Here the search runs over 8 crystals of space group Imma that contain sulfur: the aim is a Young's modulus of 62.8 GPa, within 1.0 GPa, and each candidate is calculated on its own with PET-OMat-S in UPET.

Previous calculations supply the formation energy of all the candidates, gathered in the table below.

```
candidate  formation energy (eV/atom)
CrAlCdS4                        −0.84
PdWS4                           −0.29
Mg4TeSeS2                       −1.16
GeSeS                           −0.15
PdReS4                          −0.20
WSnS4                           −0.43
CaTi2S4                         −1.40
HfSnS4                          −0.93
```

For crystals of space group Imma that contain sulfur, past results indicate that the formation energy and the Young's modulus tend to move in opposite directions. A higher formation energy therefore points to a lower Young's modulus, which informs the next choice.

The first candidate is CrAlCdS4, with a Young's modulus of 82.7 GPa. Too high, so we turn to a higher formation energy, choosing PdWS4 (−0.29 eV/atom), which gives 41.7 GPa. From the last two results, the linear estimate is a formation energy of about −0.57 eV/atom. WSnS4 comes nearest among those not yet tried, with −0.43 eV/atom, and gives 56.2 GPa. That brings the search to a close, empty-handed. Both the rule used to pick candidates and the results in hand indicate that the crystal sought would have a formation energy in the range from −0.84 eV/atom to −0.43 eV/atom. There is, though, no candidate yet to be tried within that range. Across all three runs, the nearest figure was 56.2 GPa, for WSnS4.